### Lattice parameter b of InAuI4 (C2/m) as a function of pressure

The pressure at which the lattice parameter b of InAuI4 (C2/m) equals 4.048 Å, to within 0.009 Å, is found by calculations in MACE with MACE-MPA-0+D3(BJ). Only the following settings are available for calculation: 0, 1, 2, 3 and 4 GPa.

The search begins at 0 GPa, where the value is 4.189 Å. With the value too high, the next setting is chosen on the side indicated by physics: pressure usually shortens the lattice parameters. This gives 2 GPa, with the result 4.091 Å. The linear estimate from the last two runs is about 2.9 GPa. The next run is at the nearest setting, 3 GPa, and gives 4.052 Å. The deviation from the target 4.048 Å is within the tolerance. The search ends here.